This part looks for a crystal among 11 crystals that contain aluminium whose formation energy is -0.61 eV/atom, with a tolerance of 0.07 eV/atom. Candidates are calculated one after the other with LDA, using SIESTA 5.4.2.

The table below lists the mean nearest-neighbour distance of each candidate, taken from earlier calculations.

```
candidate   structure  mean nearest-neighbour distance (Å)
ZrAlInNi2        Cmmm                                 2.55
Al6SbAs5         P3m1                                 2.46
GaAlN2           P3m1                                 1.90
Al3NiPtRu        P4mm                                 2.52
AlP         NiAs type                                 2.51
AlSiPS           P3m1                                 2.29
AlNiRu2         F-43m                                 2.54
YScAl2N4         Pmm2                                 2.09
TaNbAl2O8          Cm                                 1.85
Al2Ga2SbP3         Pm                                 2.38
AlGaIn3P5         R3m                                 2.42
```

Earlier results for crystals that contain aluminium show that those with a larger mean nearest-neighbour distance mostly also have a higher formation energy. This was used to guide the choice of candidates.

1. The first candidate is AlNiRu2, and its formation energy comes out as -0.07 eV/atom.
2. The result lies above the target, so Al2Ga2SbP3 is tried next, as its mean nearest-neighbour distance is smaller (2.38 Å). It gives -0.36 eV/atom.
3. The last two results give a straight line. The target lies at a mean nearest-neighbour distance of about 2.24 Å. Of the candidates left, AlSiPS is closest (2.29 Å). It gives -0.57 eV/atom.

This is within the tolerance of the target, so this crystal is the one that was looked for.